### Finding the biaxial strain in the (110) plane that gives InAs (zinc blende) a chosen density

The biaxial strain in the (110) plane is varied until the density of InAs (zinc blende), calculated with SevenNet-l3i5 in SevenNet, lies within 0.010 g/cm³ of 5.181 g/cm³. Calculations are available only at 0, +1, +2 and +3 %.

At 0 %, the first run gives 5.309 g/cm³.

+1 % comes next and gives 5.247 g/cm³. It was chosen because the value so far is too high and stretching a crystal usually lowers its density.

Through the last two results, a straight line meets the target at about +2.1 %, so the next run is at +2 %. It gives 5.182 g/cm³.

This is within the tolerance, so the search ends after three runs.

Below, each run appears in the order in which it was made.

| strain (%) | density (g/cm³) |
|---|---|
| 0 | 5.309 |
| 1 | 5.247 |
| 2 | 5.182 |